### Searching crystals that contain germanium for a chosen mean nearest-neighbour distance

Among 13 crystals that contain germanium, we looked for one with a mean nearest-neighbour distance of 2.4304 Å, allowing 0.0400 Å, and evaluated the candidates one by one with r2SCAN in GPAW.

The mean atomic mass, already known for every candidate, is listed below.

| candidate | structure | mean atomic mass (u) |
|---|---|---|
| TiGeO4 | F-43m | 31 |
| Si5Ge3 | Pmm2 | 45 |
| CsKGeH6O6 | R3 | 23 |
| CuAgHgGeSe4 | Ama2 | 95 |
| Ge2SeS | P4/mmm | 64 |
| SiGeO4 | F-43m | 27 |
| PdPtGe2 | Pmc2_1 | 112 |
| TiGe2 | Immm | 64 |
| LiCo2Ge | Heusler | 49 |
| Ge2PN3 | P2_1 | 36 |
| Sc2SiGeO7 | Cm | 28 |
| Cd7Ge | P4/mmm | 107 |
| ZrSi2GeO8 | Imm2 | 29 |

Among crystals that contain germanium, a higher mean atomic mass has mostly gone with a larger mean nearest-neighbour distance in earlier results, and this guides which candidate to try. We started with Sc2SiGeO7, which gives 1.7541 Å. The value is below the target, and the next candidate therefore has a higher mean atomic mass. For Ge2SeS, with 64 u, the result is 2.7511 Å. A straight line through the last two results puts the target at a mean atomic mass of about 52 u. Of the remaining candidates, LiCo2Ge (49 u) comes nearest, and it gives 2.4065 Å. That is close enough to the target, 2.4304 Å, and the search ends with this crystal after three runs.